We ask at which pressure the electronic permittivity of LiI (rock salt) reaches 4.36, within 0.02, and answer this with PBE calculations in ABINIT. No settings other than 0, 1, 2, 3 and 4 GPa were considered in the runs.

At 0 GPa, the initial run returns 4.13. With the extreme setting already giving too low a value, the search can only proceed in one direction. The next run therefore uses 2 GPa, and the value it gives is 4.36. The value falls within the tolerance, and the search stops here, having used two runs.